Search of sulfur vacancies for a crystal of given defect formation energy

I search 10 sulfur vacancies for a defect formation energy of 2.211 eV ± 0.080 eV, calculating one candidate after another with PET-MAD-S 1.6+D3(BJ) in UPET 0.3.1.

Earlier calculations supply the following maximum shifts of a host atom for the candidates.

| candidate | crystal structure | defect | max. shift of a host atom (Å) |
|---|---|---|---|
| Mo2SeS3 | P3m1 | S vacancy (site 2 of 3), cell of 23 atoms | 0.09 |
| Sn2SeS3 | P3m1 | S vacancy (site 1 of 3), cell of 23 atoms | 0.67 |
| Ga4Se3S | P3m1 | S vacancy, cell of 31 atoms | 0.18 |
| Mo4Te3S5 | Cm | S vacancy (site 5 of 5), cell of 23 atoms | 0.19 |
| WSeS | P-6m2 | S vacancy, cell of 23 atoms | 0.08 |
| InSb3S6 | R3m | S vacancy (site 2 of 6), cell of 29 atoms | 0.36 |
| WMo3Se2S6 | Pmm2 | S vacancy (next to 1 Mo and 2 W), cell of 23 atoms | 0.08 |
| Al4SeS3 | P3m1 | S vacancy (site 1 of 3), cell of 31 atoms | 0.21 |
| Al2SeS | R3m | S vacancy, cell of 27 atoms | 0.29 |
| In2SeS | R3m | S vacancy, cell of 27 atoms | 0.35 |

Among sulfur vacancies, a larger maximum shift of a host atom has mostly gone with a lower defect formation energy in earlier results. This guides which candidate I try next.

The search begins with the S vacancy in Al4SeS3, with a defect formation energy of 4.292 eV.

Too high. I pick the S vacancy in Sn2SeS3, with a larger maximum shift of a host atom of 0.67 Å, and get 2.186 eV.

It matches the target of 2.211 eV, and I stop after two runs.